## Finding the shear strain between [1-100] and [0001] that gives BN (P6_3/mmc) a target band gap

Here the goal is a band gap of 4.00 eV for BN (P6_3/mmc), to within 0.01 eV, by adjusting the shear strain between [1-100] and [0001]. I did the calculations with GFN1-xTB in tblite. My runs are limited to 0, +1.5, +3 and +4.5 %, with nothing in between.

My first run was at 0 %, which gives 4.03 eV.

With the first run placed at one end of the range of settings and its result too high, all remaining candidates lie on a single side. Among them, +1.5 % comes next, and it gives 4.00 eV.

That meets the target within the tolerance, after two runs.